We want the strain along [0001] under uniaxial stress that brings the mean nearest-neighbour distance of ZrSiC2 (R3m) to 1.993 Å, with a tolerance of 0.001 Å. To find it, we run calculations with SevenNet-l3i5 in SevenNet at several settings. Only the settings 0, +0.75, +1.5 and +2.25 % are open to us, so we work with these.

At +0.75 %, the first calculation gives 1.998 Å.

The value so far is too high. Since stretching a crystal usually moves its atoms apart, the next setting should be 0 %. It gives 1.993 Å. This is within the tolerance, so the search ends here.